Using LDA in SIESTA, we determine the strain along [11-20] under uniaxial stress at which HfSiC2 (P6_3mc) attains a band gap of 1.20 eV, to within 0.02 eV. We use crystal structures that were previously relaxed with PBEsol. We compute this quantity only at -3, -1.5, 0, +1.5 and +3 %.

At −1.5 %, the calculation yields 0.88 eV. This is too low, and a single run does not show which way to go, so we add a second run at −3 %, which gives 0.75 eV.

Drawing a straight line through the two latest results places the target at about +2.2 %. At the nearest setting, +1.5 %, we find 1.11 eV. The straight line through the two most recent points crosses the target at roughly +2.6 %. Running at +3 %, as close as the settings allow, gives 1.20 eV. This run satisfies the tolerance and completes the search.

We summarize all of these runs below, in the order in which they were made.

| strain (%) | band gap (eV) |
|---|---|
| −1.5 | 0.88 |
| −3 | 0.75 |
| 1.5 | 1.11 |
| 3 | 1.20 |